Tuning SiC3 (R3m) to a wanted density by varying the biaxial strain in the (0001) plane

The question is at which biaxial strain in the (0001) plane the density of SiC3 (R3m) reaches 3.320 g/cm³, within 0.008 g/cm³. I answered it with SevenNet-0 calculations in SevenNet 0.13.0. For this one, runs can be done at -0.75, 0, +0.75 and +1.5 % and nowhere in between.

The run at 0 % is the starting point, and it yields 3.298 g/cm³.
At this point the result is too low. The physics helps here: stretching a crystal usually lowers its density. So -0.75 % is the sensible next step, and it returns 3.340 g/cm³.
Between -0.75 % and 0 % the result passes through 3.320 g/cm³, yet both land outside the tolerance. There is no setting in between to try. Of the two, -0.75 % comes closer, giving 3.340 g/cm³. Interpolating linearly, the target would be reached at roughly -0.39 %.